Among 8 films with (11-20) faces that contain nitrogen, we seek one whose band gap is 2.44 eV, to within 0.10 eV. Runs in VASP 6.6.1 with r2SCAN give the band gap candidate by candidate. Earlier calculations supply the mean nearest-neighbour distances listed here for all candidates.

\begin{tabular}{lrrr}
\hline
candidate & crystal structure & film & mean nearest-neighbour distance (Å) \\
\hline
Al2PN(11-20) & P3m1 & 6.9 Å & 1.96 \\
InAlN2(11-20) & R3m & 5.0 Å & 1.89 \\
TiAlN2(11-20) & R-3m & 8.7 Å & 1.99 \\
WMoN2(11-20) & P-6m2 & 8.5 Å & 2.11 \\
Ga2PN(11-20) & R3m & 3.5 Å & 1.96 \\
Al4PN3(11-20) & P3m1 & 6.5 Å & 1.88 \\
WN(11-20) & WC type & 10.0 Å & 2.15 \\
GaBN2(11-20) & P3m1 & 8.6 Å & 1.60 \\
\hline
\end{tabular}

The choice follows a trend seen in earlier results for films with (11-20) faces that contain nitrogen. Those with a larger mean nearest-neighbour distance mostly have a smaller band gap.

The first candidate is WMoN2(11-20), with a band gap of 0.00 eV. The result falls short of the target. We move to a smaller mean nearest-neighbour distance and pick Al4PN3(11-20) (1.88 Å), which gives 1.90 eV. The value is too low. Next comes GaBN2(11-20), with a smaller mean nearest-neighbour distance of 1.60 Å, and it gives 2.45 eV. This is the crystal sought. The search takes three runs in all.